Runs in GPAW 26.7.0 with r2SCAN are used to find the thickness of a film with (001) faces at which the band gap of BaCl2 (Pnma) comes to 6.0 eV, to within 0.1 eV. The available settings are 4.7, 9.4, 14 and 18.7 Å, and no others.

At 18.7 Å, the first calculation gives 5.7 eV.

Since the first run sat at the edge of the available settings and its value was too low, the remaining settings all lie on one side. Of these, 9.4 Å is tried next and gives 6.0 eV. That meets the target of 6.0 eV within the tolerance, so no further runs are needed.